The aim is to find the biaxial strain in the (0001) plane at which the density of LaYCl6 (P-6) reaches 3.611 g/cm³, to within 0.005 g/cm³. The density is calculated with r2SCAN in VASP. Calculations are available only at the following settings: 0, +1, +2 and +3 %.

The first setting tried is +1 %, and the value there is 3.572 g/cm³.

The next run uses 0 % and gives 3.608 g/cm³. This choice follows from the value so far being too low, since stretching a crystal usually lowers its density.

That is close enough to 3.611 g/cm³, and no further runs are made. In total two runs were needed.